For Sn2SeS (single layer), we want the strain along the line at right angles to a shortest lattice vector under uniaxial stress that gives a minimum direct gap of 1.62 eV within 0.01 eV. Calculations with HSE06@PBE in GPAW settle this. The crystal structures were relaxed beforehand with PBE. Runs are possible only at the following settings: 0, +0.8, +1.6 and +3.2 %.

Starting at +3.2 %, we get 1.67 eV. Since the first run already used a setting at the edge of the range and gave too high a value, only one direction is left. The run with +0.8 % gives 1.59 eV. A straight line through the last two runs reaches the target at about +1.70 %. The nearest available setting is +1.6 %, which gives 1.62 eV. This is within the tolerance, so the search ends here.

For reference, here are all the runs in the order they were carried out.

\begin{tabular}{lr}
\hline
strain (\%) & minimum direct gap (eV) \\
\hline
3.2 & 1.67 \\
0.8 & 1.59 \\
1.6 & 1.62 \\
\hline
\end{tabular}